Using the unnamed code with PBE, runs at several settings were made to find the biaxial strain in the (100) plane at which the mean nearest-neighbour distance of Ba3Ti2SnO9 (P4/mmm) is 2.1853 Å, within 0.0010 Å. Only the settings -1, -0.5, 0, +0.5 and +1 % were available for the runs.

A first run was made at 0 % and gave 2.1785 Å. It is known that stretching a crystal usually moves its atoms apart. As the current value was too low, this pointed towards +0.5 %, and that run returned 2.1818 Å. From a linear estimate based on the last two runs, the target should be reached at about +1.03 %. Running at the nearest available setting, +1 %, gives 2.1851 Å. Since this result lies within the tolerance, the search was complete after three runs.